Which of 10 crystals of space group I4_1/amd has a mean nearest-neighbour distance of 2.25 Å, within 0.04 Å? The mean nearest-neighbour distance is calculated with PET-MAD-S 1.6 in UPET, one candidate at a time.

Already known for all candidates is the mean atomic mass:

<table>
<tr><th>candidate</th><th>mean atomic mass (u)</th></tr>
<tr><td>LaSi2</td><td>65</td></tr>
<tr><td>SiO2</td><td>20</td></tr>
<tr><td>TiO2</td><td>27</td></tr>
<tr><td>ZrSiO4</td><td>31</td></tr>
<tr><td>HfTiO4</td><td>48</td></tr>
<tr><td>SnSiO4</td><td>35</td></tr>
<tr><td>W2N</td><td>127</td></tr>
<tr><td>SnO2</td><td>50</td></tr>
<tr><td>GeO2</td><td>35</td></tr>
<tr><td>LaGa2</td><td>93</td></tr>
</table>

For crystals of space group I4_1/amd, earlier results link a higher mean atomic mass mostly to a larger mean nearest-neighbour distance. The search uses this to choose candidates. The search starts with HfTiO4, whose mean nearest-neighbour distance comes out as 1.85 Å. This is too low, so a crystal with a higher mean atomic mass comes next: LaGa2, with 93 u. It gives 2.77 Å. A straight line through the last two points calls for a mean atomic mass of about 68 u. LaSi2, whose mean atomic mass is 65 u, comes nearest and gives 2.62 Å. Since the value is too high, the search moves to a lower mean atomic mass: SnO2 (50 u), giving 2.06 Å. Mean atomic mass of the wanted crystal, as inferred from the results and the search rule: between 50 u and 65 u. No untried candidate lies in this range, so the search stops here. The closest value, 2.06 Å, belongs to SnO2.